We wish to determine the thickness of a film with (100) faces that brings the electron affinity of Sc3InN4 (I4/mmm) to 2.429 eV, to within 0.006 eV. The calculations are made in VASP 6.6.1 with r2SCAN. Only the settings 4.5, 6.8, 9 and 11.3 Å are available for the calculations.

The first run, at 4.5 Å, gives 2.387 eV. With the first run at an end of the range and its result too low, the remaining candidates lie on one side. 9 Å is run next and gives 2.444 eV.

The runs at 4.5 Å and 9 Å lie on either side of the target. We therefore choose 6.8 Å, which lies between them, and obtain 2.430 eV. This is within the tolerance of the target, so the search ends here after three runs.